### Adjustment of strain along [100] under uniaxial stress toward a set transverse strain for ZrTi2TaSi4 (Cmmm)

This search sought the strain along [100] under uniaxial stress giving ZrTi2TaSi4 (Cmmm) a transverse strain of -0.184 %, within 0.040 %. All runs used PET-OMAD-S with UPET 0.3.1. Runs were possible only at -1, -0.5, +0.5 and +1 %.

At +1 %, the first run gave -0.373 %. The last value came out too low. As a crystal that is stretched in one direction usually shrinks across it, the appropriate side was clear, and +0.5 % produced -0.178 %. As this lay within the tolerance, the search stopped here, having used two runs. Between the runs, -0.184 % itself corresponded to about +0.515 %, by interpolation.